# NaSbO3 (R-3): finding the biaxial strain in the (0001) plane that gives a chosen density

For NaSbO3 (R-3), the density depends on the biaxial strain in the (0001) plane. Runs with PET-OMAD-S in UPET 0.3.1 are used to find where it equals 4.66 g/cm³, within 0.01 g/cm³. The settings open to calculation are -1.2, 0, +1.2 and +2.4 %.

A first calculation at 0 % gives 4.83 g/cm³. The value so far is too high. It is known that stretching a crystal usually lowers its density. The next setting is therefore +1.2 %, on the side this points to. It gives 4.75 g/cm³.

By a linear estimate, the target lies at about +2.5 %. The closest setting we can use is +2.4 %, which gives 4.67 g/cm³. This lies within the tolerance. The search ends here.